# Setting the band gap of SiGe7 (Cm) by pressure

At which pressure does the band gap of SiGe7 (Cm) reach 0.346 eV, within 0.007 eV? Calculations with r2SCAN in GPAW 26.7.0 are used to find out. The available settings are limited to 0, 1, 2 and 4 GPa.

The search opens with a run at 2 GPa. The result is 0.277 eV. That is below the target, and a single run does not show which way to move, so a second run is made at 1 GPa. It gives 0.242 eV. By a linear estimate from the last two points, the target sits at about 4.0 GPa. The run at 4 GPa, the closest available, gives 0.345 eV. This is close enough to 0.346 eV, and the search ends.